**Determination of the pressure at which NaAs (P2_12_12_1) attains a prescribed mean nearest-neighbour distance**

This problem asks for the pressure that brings the mean nearest-neighbour distance of NaAs (P2_12_12_1) to 2.651 Å, within 0.004 Å. Each run is a PBEsol calculation in VASP. A run may be performed at each of the settings 0, 1, 2, 3 and 4 GPa, but at no other setting.

The search begins at 0 GPa, where the result is 2.703 Å. With the value too high, the choice of the next setting follows from physics: pressure usually brings the atoms closer together. The run at 1 GPa gives 2.675 Å. Taking the last two runs and assuming a straight line, the target is expected near 1.9 GPa. The nearest possible setting is 2 GPa, and it gives 2.653 Å. This result is acceptable within the tolerance, which ends the search.